### Volume per atom of ZnS (zinc blende) as a function of biaxial strain in the (001) plane

The biaxial strain in the (001) plane is sought at which ZnS (zinc blende) has a volume per atom of 19.44 Å³, with a tolerance of 0.02 Å³. Calculations with PET-OMAD-S in UPET 0.3.1 decide the question. The set of permitted settings is restricted to 0, +0.8, +1.6 and +2.4 %.

The first run, at +2.4 %, gives 19.56 Å³. Present result: too high. Relevant relation: stretching a crystal usually gives it more volume. Next setting: +0.8 %. Result at +0.8 %: 19.34 Å³.

A straight line through the two most recent runs puts the target at roughly +1.53 %. The next run uses +1.6 %, the closest possible setting, and yields 19.45 Å³. The result lies within the tolerance, so the search ends here.

The table gives every run in order of execution.

```
strain (%)  volume per atom (Å³)
2.4                        19.56
0.8                        19.34
1.6                        19.45
```